# Search among crystals of space group Cm for a prescribed bulk modulus

From a set of 10 crystals of space group Cm, a crystal with a bulk modulus of 103 GPa, within 1 GPa, is to be found by successive GFN1-xTB calculations with tblite 0.8.0.

Below, the candidates are given with the mean nearest-neighbour distance known from earlier calculations.

| candidate | mean nearest-neighbour distance (Å) |
|---|---|
| Ga4In2As3P3 | 2.45 |
| Al3Ga2InP6 | 2.41 |
| Si3GeSn4 | 2.49 |
| AlInP2 | 2.42 |
| Al7AsP6 | 2.39 |
| Si5Ge5PbC | 2.30 |
| Si5Ge3Sn2 | 2.45 |
| ScGa5N6 | 1.97 |
| AlGa3SbAs2P | 2.46 |
| Ga5InAs3P3 | 2.45 |

For crystals of space group Cm, it is known from earlier results that the bulk modulus is mostly lower where the mean nearest-neighbour distance is larger. This relation is applied when candidates are chosen.

The first candidate, Ga4In2As3P3, yields a bulk modulus of 67 GPa. A smaller mean nearest-neighbour distance is sought next because the value is too low, and ScGa5N6, with a mean nearest-neighbour distance of 1.97 Å, gives 103 GPa. This result is within the tolerance, so this crystal was identified as the one sought.